The question here is which of 9 crystals of space group P2/c has a formation energy of −1.676 eV/atom, within 0.020 eV/atom. We calculate the formation energy for one candidate at a time with PBE+U in VASP. Earlier calculations give the volume per atom for each candidate:

| candidate | volume per atom (Å³) |
|---|---|
| CaNi2O4 | 11.5 |
| Li2MnCoO4 | 9.1 |
| NaMnW2O8 | 12.4 |
| KV2FeO7 | 12.9 |
| NaCrW2O8 | 12.3 |
| RbNiMo2O7 | 14.3 |
| MnAgMo2O8 | 12.4 |
| K2V2OF10 | 16.7 |
| RbV2MnO7 | 13.5 |

In earlier results for crystals of space group P2/c, the crystals with a lower formation energy were mostly the ones with a larger volume per atom, so we use the volume per atom to guide the search.

First up is MnAgMo2O8, with a formation energy of −1.800 eV/atom. To bring the value up, we choose a crystal with a smaller volume per atom, namely CaNi2O4 (11.5 Å³). The result is −1.689 eV/atom. This is close enough to the target of −1.676 eV/atom, so the search ends with this crystal after two runs.